The minimum direct gap of InAs (wurtzite) depends on the pressure. We look for the pressure at which it equals 0.283 eV, within 0.020 eV. All runs use HSE06 in the unnamed plane-wave code. The geometries used here come from an earlier relaxation with PBE. Only the settings 0, 1, 2 and 3 GPa are available for the calculations.

Step 1: run at 3 GPa. The value is 0.494 eV.

The first setting lies at the end of the range. Its value is too high. So the search continues on the one side that is left, with 2 GPa. This gives 0.396 eV.

We draw a straight line through the last two results. It meets the target near 0.8 GPa. We run at 1 GPa, the closest setting, and get 0.290 eV.

The result agrees with the target 0.283 eV within the tolerance. We stop after three runs.